The task is to find the strain along [001] under uniaxial stress at which the band gap of GaInN2 (Pmc2_1) reaches 0.377 eV, within 0.004 eV. This is answered by calculations with PBE in VASP 6.6.1. A run may be performed at each of the settings -1.5, -1, -0.5 and 0 %, but at no other setting.

Starting at -1.5 %, the calculation gives 0.455 eV.

The first run, at the extreme setting, gave a value that was too high, which leaves only one direction open. The run at -0.5 % comes next and yields 0.403 eV.

A linear estimate from the last two results places the target at about 0.00 %. The closest setting available, 0 %, gives 0.375 eV.

This result is acceptable within the tolerance, which ends the search.